**Identifying a crystal of specified band gap among crystals that contain aluminium**

The task is to identify which of 14 crystals that contain aluminium has a band gap of 2.9 eV, within 0.2 eV. The band gap is calculated with GLLB-SC in GPAW 26.7.0, one candidate at a time. The crystal structures used in these calculations had previously been relaxed with PBE.

The candidates are listed below together with their mean atomic mass, which is known beforehand.

\begin{tabular}{lrr}
\hline
candidate & structure & mean atomic mass (u) \\
\hline
YSc2Al3O9 & Cmmm & 27 \\
AlGa4P5 & Imm2 & 46 \\
AlSb & zinc blende & 74 \\
YScAl2O6 & P-3m1 & 28 \\
KAlO2 & Fd-3m & 25 \\
AlGaO3 & Cm & 29 \\
AlGaIn2N4 & P222\_1 & 48 \\
YAlN2 & I4\_1/amd & 36 \\
AlGa2InAs2P2 & Pm & 62 \\
AlIn3N4 & Pm & 53 \\
ScAlO3 & R32 & 24 \\
AlGa2InP4 & Pm & 51 \\
Sr2TaAlO6 & Fm-3m & 48 \\
AlInCu2Se4 & P-3m1 & 73 \\
\hline
\end{tabular}

In earlier results for crystals that contain aluminium, the crystals with a higher mean atomic mass mostly have a smaller band gap. The search makes use of this.

1. KAlO2 is calculated first. Its band gap is 6.8 eV.
2. Since the result is too high, the search moves to a higher mean atomic mass. The candidate AlIn3N4, whose mean atomic mass is 53 u, gives 1.0 eV.
3. A linear estimate from the two latest results gives a mean atomic mass of approximately 44 u. Of the candidates not yet calculated, AlGa4P5 lies nearest at 46 u, and it yields 2.6 eV.
4. Since the result is too low, the search moves to a lower mean atomic mass. The candidate YAlN2, whose mean atomic mass is 36 u, gives 3.0 eV.

Accordingly, this is the crystal sought, and the search is concluded.